Which of 14 crystals that contain gallium has an elastic constant C11 of 113 GPa, within 9 GPa? The elastic constant C11 is calculated with SevenNet-0 in SevenNet 0.13.0, one candidate at a time.

Values of volume per atom from prior calculations are available for all candidates:

```
candidate	volume per atom (Å³)
ZnCrGaFe (P4mm)	12.9
ScGaO3 (cubic perovskite)	13.6
ScGa2InO6 (P-3m1)	11.7
AlGa2Sb3 (P3m1)	30.2
Al2Ga3InN6 (P3m1)	12.0
AlGaCoRu (P4mm)	12.8
GaIn2BiS6 (R3)	22.9
Mg3GaN (Pm-3m)	16.4
LuGaO3 (R-3)	11.8
ScGa2InN4 (P-42m)	13.5
ZnGaAu (P-62m)	17.6
Al2GaP3 (P3m1)	20.9
GaIn3As4 (P-43m)	28.1
Ga6AsP5 (R3)	21.3
```

Earlier results for crystals that contain gallium show that those with a larger volume per atom mostly have a lower elastic constant C11. This guides the choice of candidates.

The calculation for Al2Ga3InN6, the first candidate, gives an elastic constant C11 of 294 GPa. As the value is above the target, GaIn2BiS6 is tried next, having a larger volume per atom (22.9 Å³). It yields 98 GPa. The last two results, joined by a straight line, point to a volume per atom near 22.1 Å³. The closest remaining candidate, Ga6AsP5 (21.3 Å³), gives 113 GPa. This matches the target of 113 GPa within the tolerance, so the search is complete.